Matching a target minimum direct gap within films with (001) faces

We search 15 films with (001) faces for a minimum direct gap of 3.70 eV, within 0.10 eV, with one WC calculation in SIESTA per candidate.

From earlier calculations, the candidates have the following mean nearest-neighbour distances.

```
candidate      crystal structure                     film  mean nearest-neighbour distance (Å)
HfTiSeO3(001)                  –   7 Å, Se at the surface                                 2.04
PbTe(001)              rock salt                   16.1 Å                                 3.14
WPbO4(001)                I4_1/a                    8.9 Å                                 1.92
La4Y2O9(001)                C2/m                    8.8 Å                                 2.29
Ba2SnO4(001)              I4/mmm                   13.4 Å                                 2.26
Sr2PbSe3(001)                  –   9 Å, Sr at the surface                                 3.04
Mg2PbSe3(001)                  –   9 Å, Mg at the surface                                 2.86
Mg3Ge2O5(001)                  –  10 Å, Ge at the surface                                 2.08
SnO2(001)                 rutile                    4.8 Å                                 2.00
GeSnO4(001)                    –    8 Å, O at the surface                                 1.90
CdSb(001)                   Pbca                    8.5 Å                                 2.80
PbSe(001)                      –   9 Å, Pb at the surface                                 2.99
LiAlO2(001)             P4_12_12                    7.8 Å                                 1.77
LaNbO4(001)               I4_1/a                    5.7 Å                                 1.95
CO2(001)                P4_12_12                    9.9 Å                                 1.35
```

Previous results for films with (001) faces link a larger mean nearest-neighbour distance mostly to a smaller minimum direct gap, and the choice is based on this. We start with GeSnO4(001), whose minimum direct gap comes out as 0.89 eV. This is too low, so a crystal with a smaller mean nearest-neighbour distance follows: CO2(001) (1.35 Å), which gives 5.39 eV. From the last two results, a straight line suggests a mean nearest-neighbour distance of about 1.56 Å. LiAlO2(001), with 1.77 Å, is nearest among the rest and gives 3.70 eV. It is thus the crystal sought, identified after three runs.